**Setting the volume per atom of Ga (I-43d) through control of strain along [110] under uniaxial stress**

The question addressed here is at which strain along [110] under uniaxial stress the volume per atom of Ga (I-43d) equals 19.029 Å³ to within 0.010 Å³. Calculations with PBE in GPAW are used to answer it. The available runs are restricted to the settings -3, -1.5, 0, +1.5 and +3 %.

A first calculation at 0 % gives 18.932 Å³.

As the current value is too low and stretching a crystal usually gives it more volume, the search moves to +1.5 %. The result there is 19.025 Å³. The value is within the tolerance of the target, so the search stops here, after two runs in total.